**Matching a target minimum direct gap within crystals of space group P3m1**

Problem: which of 15 crystals of space group P3m1 has a minimum direct gap of 2.30 eV, within 0.08 eV? The minimum direct gap is calculated with WC in FLEUR, one candidate at a time. All structures come from an earlier relaxation with LDA, a different method.

Known in advance is the mean atomic mass of every candidate:

```json
[
  {"candidate": "In3AsP2", "mean atomic mass (u)": 80.2},
  {"candidate": "YGa5N6", "mean atomic mass (u)": 43.5},
  {"candidate": "YScAlN3", "mean atomic mass (u)": 33.8},
  {"candidate": "SiGe", "mean atomic mass (u)": 50.4},
  {"candidate": "ScGa5N6", "mean atomic mass (u)": 39.8},
  {"candidate": "Ga2CS", "mean atomic mass (u)": 45.9},
  {"candidate": "Ga5InN6", "mean atomic mass (u)": 45.6},
  {"candidate": "AlIn2Sb3", "mean atomic mass (u)": 103.7},
  {"candidate": "Cd2TeSe", "mean atomic mass (u)": 107.8},
  {"candidate": "AlGa5N6", "mean atomic mass (u)": 38.3},
  {"candidate": "Al2CS", "mean atomic mass (u)": 24.5},
  {"candidate": "CdPbTe2", "mean atomic mass (u)": 143.7},
  {"candidate": "Zn2TeSe", "mean atomic mass (u)": 84.3},
  {"candidate": "SiGe3", "mean atomic mass (u)": 61.5},
  {"candidate": "CdPbS2", "mean atomic mass (u)": 95.9}
]
```

Among crystals of space group P3m1, a higher mean atomic mass has mostly gone with a smaller minimum direct gap in earlier results, so the search uses this as a guide. The first candidate is Ga2CS, with a minimum direct gap of 1.41 eV. To bring the value up, Al2CS is taken next, since its mean atomic mass is lower (24.5 u). The result is 2.31 eV. This is the crystal that was looked for, so the search ends here.